Target minimum direct gap among crystals that contain gallium

I look among 9 crystals that contain gallium for one with a minimum direct gap of 0.35 eV within 0.05 eV, calculating each candidate in turn with r2SCAN in GPAW. I list below the volume per atom of each candidate, as known from earlier calculations.

<table>
<tr><th>candidate</th><th>structure</th><th>volume per atom (Å³)</th></tr>
<tr><td>AlGa2As3</td><td>I-4m2</td><td>22.917</td></tr>
<tr><td>Ga3AlAs4</td><td>I-42m</td><td>22.913</td></tr>
<tr><td>Ga7InP8</td><td>P3m1</td><td>21.161</td></tr>
<tr><td>AlGa3AsP3</td><td>R3m</td><td>21.128</td></tr>
<tr><td>AlGa7P8</td><td>P3m1</td><td>20.569</td></tr>
<tr><td>Ga2In3As5</td><td>C2</td><td>26.021</td></tr>
<tr><td>SrGaGeH</td><td>P3m1</td><td>19.296</td></tr>
<tr><td>Ga2InAs3</td><td>Imm2</td><td>24.597</td></tr>
<tr><td>Zn2GaCuSe4</td><td>I-42m</td><td>22.263</td></tr>
</table>

Earlier results for crystals that contain gallium show that those with a larger volume per atom mostly have a smaller minimum direct gap. I used this to choose among the candidates. AlGa3AsP3 comes first, and its minimum direct gap is 1.68 eV. Since the value is above the target, I choose Ga2In3As5, whose volume per atom is larger at 26.021 Å³. Its result is 0.37 eV. This is the crystal I was looking for.